Among 8 crystals of space group P3m1, I searched for one whose effective electron mass is 0.10 mₑ to within 0.01 mₑ. Each candidate was calculated separately with PBE+D3(BJ) in CP2K.

I start from the minimum direct gap of the candidates, which earlier calculations have already determined. The values are listed below.

| candidate | minimum direct gap (eV) |
|---|---|
| Si4SnC5 | 2.7 |
| Zn3Te2Se | 0.6 |
| GaInSeS | 0.5 |
| Sn5Se2S8 | 1.1 |
| MgPb5Te3Se3 | 1.1 |
| Sn3SeS5 | 1.1 |
| Sn3Se2S4 | 1.2 |
| Al2SbAs | 0.3 |

Earlier results for crystals of space group P3m1 link the two properties: a larger minimum direct gap mostly means a larger effective electron mass. I pick the candidate accordingly. Starting candidate: Si4SnC5, result 0.40 mₑ. To bring the value down, I picked Sn5Se2S8, with a smaller minimum direct gap (1.1 eV), and got 0.39 mₑ. The result is above the target. Next came GaInSeS, with a smaller minimum direct gap of 0.5 eV, which gave 0.12 mₑ. Since the value exceeds the target, I took Al2SbAs, whose minimum direct gap is smaller at 0.3 eV. The result was 0.11 mₑ. With this result inside the tolerance, I have found the crystal, after four runs.